**Finding the right biaxial strain in the (0001) plane for a chosen density in SnS2 (CdI2 type)**

We want the biaxial strain in the (0001) plane at which SnS2 (CdI2 type) has a density of 4.45 g/cm³, to within 0.01 g/cm³, and we find it with PET-MAD-S 1.6+D3(BJ) calculations in UPET 0.3.1. The choice is limited to the settings that can actually be calculated, namely -1, -0.5, 0, +0.5 and +1 %.

The search opens at 0 %, with a result of 4.42 g/cm³. The value so far is too low. Since stretching a crystal usually lowers its density, the next setting to try is −1 %, which gives 4.48 g/cm³. On a straight line through the last two points, the target sits at about −0.50 %. The closest setting available is −0.5 %, with a result of 4.45 g/cm³. This meets the target of 4.45 g/cm³ within the tolerance, so no further runs are needed. In all, the search took three runs.